Selecting a crystal from crystals of three elements by its maximum zone-centre phonon frequency without LO shift

The target is a maximum zone-centre phonon frequency without LO shift of 384 cm⁻¹, within 20 cm⁻¹, and the candidates are 14 crystals of three elements. Calculations with PBE in CP2K are run for one candidate after another.

The following table gives the volume per atom of the candidates, as obtained in earlier calculations.

| candidate | volume per atom (Å³) |
|---|---|
| CuInS2 (P-4m2) | 21.99 |
| AlGaCo (half-Heusler) | 15.18 |
| Pt2SiGe (Pmc2_1) | 16.19 |
| LuTaO4 (I-4m2) | 14.42 |
| TaNbC2 (P-3m1) | 11.86 |
| YTaO4 (I-4m2) | 14.84 |
| YGaO3 (R-3c) | 11.43 |
| Ca3SbN (Pm-3m) | 23.28 |
| KAgBr2 (P-3m1) | 30.78 |
| VNiSi (half-Heusler) | 13.73 |
| TiNbC2 (P4/mmm) | 10.73 |
| TaNbN2 (P4/mmm) | 10.70 |
| ZrNbN2 (P-6m2) | 11.50 |
| Ga2AsP (P3m1) | 22.45 |

Earlier results for crystals of three elements show that those with a larger volume per atom mostly have a lower maximum zone-centre phonon frequency without LO shift. The next candidate is chosen with this in mind.

The search begins with Ga2AsP, which gives 336 cm⁻¹. The result is below the target. The search therefore moves to a crystal with a smaller volume per atom, Pt2SiGe (16.19 Å³), which gives 377 cm⁻¹. That meets the target of 384 cm⁻¹ within the tolerance, and the search stops after two runs.